Finding a crystal with a target mean nearest-neighbour distance among crystals of space group P-6m2 that contain platinum

I looked for a crystal among 13 crystals of space group P-6m2 that contain platinum whose mean nearest-neighbour distance is 2.7402 Å to within 0.0100 Å, computing one at a time with r2SCAN in the unnamed code.

Each candidate's mean atomic mass is known in advance:

| candidate | mean atomic mass (u) |
|---|---|
| Pd2Pt2SiGe | 117.3 |
| Pd3Pt | 128.6 |
| Pt6RhIr | 183.2 |
| Zn3Pt | 97.8 |
| AgAu2Pt | 174.2 |
| Pt2SnBi | 179.5 |
| LaPtSb | 151.9 |
| Ba2AuPtAs2 | 136.1 |
| Au2PtIr | 195.3 |
| Pt3Ir | 194.4 |
| Cu5Pt3 | 112.9 |
| Au3Pt | 196.5 |
| Cu6PtRh | 84.9 |

The choice uses a trend from earlier results for crystals of space group P-6m2 that contain platinum: where the mean atomic mass is higher, the mean nearest-neighbour distance is mostly larger too.

1. First candidate Ba2AuPtAs2, result 2.8485 Å.
2. Too high. A lower mean atomic mass should help, so Zn3Pt (97.8 u) comes next and yields 2.6488 Å.
3. A straight line through the last two results puts the target at a mean atomic mass of about 115.3 u. Closest among those left is Pd2Pt2SiGe (117.3 u), which gives 2.5566 Å.
4. Pd2Pt2SiGe breaks the rule of thumb and moves away from the target. The mean atomic mass isn't everything. As the value fell short of the target, Pd3Pt, whose mean atomic mass is higher at 128.6 u, was calculated next and gave 2.7388 Å.

That is the one, so no further candidates need to be checked.